## Tuning the lattice parameter a of Co3MoSi3Ge (R3) by pressure

The aim is to find the pressure that brings the lattice parameter a of Co3MoSi3Ge (R3) to 6.4004 Å, to within 0.0040 Å. Each run is a calculation with PBE in VASP. Calculations are available only at 0, 2, 4 and 6 GPa.

At 2 GPa, the first calculation gives 6.4462 Å. So far the value is too high. It is known that pressure usually shortens the lattice parameters, and this points to 4 GPa as the next setting. The calculation there gives 6.4222 Å. A straight line through the last two runs reaches the target at about 5.8 GPa. The nearest available setting is 6 GPa, which gives 6.3996 Å. Since the value is now within the tolerance, no further runs are needed. The search took three runs in all.

The following table gives every run mentioned above, listed in the order they were made.

| pressure (GPa) | a (Å) |
|---|---|
| 2 | 6.4462 |
| 4 | 6.4222 |
| 6 | 6.3996 |